### Finding a crystal with a chosen elastic constant C11 among crystals of two elements

The search looks among 12 crystals of two elements for one with an elastic constant C11 of 57.31 GPa, to within 10.00 GPa. Candidates are calculated one after the other with LDA in SIESTA. Earlier calculations give the volume per atom of each candidate, as listed below.

| candidate | volume per atom (Å³) |
|---|---|
| In2O (Pn-3m) | 21.02 |
| Co3N4 (Fd-3m) | 8.39 |
| InN (rock salt) | 12.39 |
| VFe3 (Cu3Au type) | 10.35 |
| CdSe (P6_3/mmc) | 26.27 |
| MgO (rock salt) | 9.17 |
| YP (rock salt) | 21.49 |
| Na3Bi (Fm-3m) | 25.91 |
| TiZn3 (Cu3Au type) | 13.51 |
| Na3As (P6_3/mmc) | 23.42 |
| NaAu2 (cubic Laves) | 19.46 |
| RuO2 (rutile) | 10.11 |

In earlier results for crystals of two elements, volume per atom and elastic constant C11 have mostly moved in opposite directions, a larger volume per atom going with a lower elastic constant C11. This helps decide which candidate to try. The search starts with InN, whose elastic constant C11 comes out as 302.18 GPa. Too high, so Na3As is tried next, with a larger volume per atom of 23.42 Å³. Its result is 53.90 GPa. With this result the target is met, and the search among the crystals is complete.